Finding the strain along [100] under uniaxial stress that gives Mn3Ga (I4/mmm) the wanted mean nearest-neighbour distance

Using PBEsol in GPAW, we search for the strain along [100] under uniaxial stress that gives Mn3Ga (I4/mmm) a mean nearest-neighbour distance of 2.516 Å, within 0.002 Å. Calculations were possible only at 0, +1, +2 and +3 %.

We start at 0 %, which gives 2.547 Å. With the first run at an extreme setting and its value too high, every remaining setting lies on one side of it. Of these, we take +1 % next, and it gives 2.531 Å. The straight line through the last two points meets the target at roughly +1.9 %. At +2 %, the closest available setting, the result is 2.516 Å. With this result inside the tolerance, we can stop the search.